Search over pressure for a chosen Young's modulus of InTlSe2 (I4/mcm)

For InTlSe2 (I4/mcm), the pressure is sought at which the Young's modulus comes to 62 GPa (within 1 GPa). Calculations with PET-OMAD-S in UPET were used for this. It should be kept in mind that calculations are possible at 1.5, 3, 4.5 and 6 GPa and at no other settings.

Starting at 1.5 GPa, the result is 43 GPa. The first run was made at an extreme of the available settings, and its result was too low. Only settings on one side therefore remain, so 4.5 GPa was tried next. This gave 56 GPa.

A straight line through the last two runs reaches the target at about 5.9 GPa. The nearest available setting is 6 GPa, which gives 62 GPa. That lies within the tolerance, and no further runs were needed.